This entry identifies which of 13 crystals that contain tin has an effective hole mass of 1.06 mₑ, within 0.10 mₑ. It calculates the effective hole mass for one candidate at a time with LDA in SIESTA 5.4.2. Before these calculations, a relaxation with PBEsol fixed the crystal structures.

Earlier calculations give the band gap of each candidate, as the following table lists.

```
candidate	band gap (eV)
Mg4Si2GeSnO12 (P1)	2.781
Zr2HfSnSe8 (I-4)	0.344
HfSnO3 (P4mm)	1.333
Zn2GeSnN4 (Pc)	1.038
TiMn2SnO6 (R3)	0.552
Hf2CoAuSn2 (R3m)	0.836
SiGeSn2O6 (R3)	1.965
Ti2GeSnO8 (Cmm2)	1.397
Mg2SiSnO6 (R3)	3.464
ZrSnPb2O6 (P4mm)	2.221
SnSiO4 (P2)	2.057
Si4GeSn (C222)	0.323
Mg2SnO3 (P-3m1)	0.566
```

Earlier results for crystals that contain tin show that those with a larger band gap mostly have a larger effective hole mass. This guides the choice of candidates.

The first result, for HfSnO3, is 0.51 mₑ. That is too low, so the next candidate has a larger band gap: SiGeSn2O6, with a band gap of 1.965 eV. It gives 0.50 mₑ. With SiGeSn2O6, the result drifts away from the target, so the rule based on the band gap does not hold here. Since the value lies below the target, the search picks ZrSnPb2O6, whose band gap of 2.221 eV is larger. It gives 1.06 mₑ. This crystal is the one the search looks for, so the search stops here.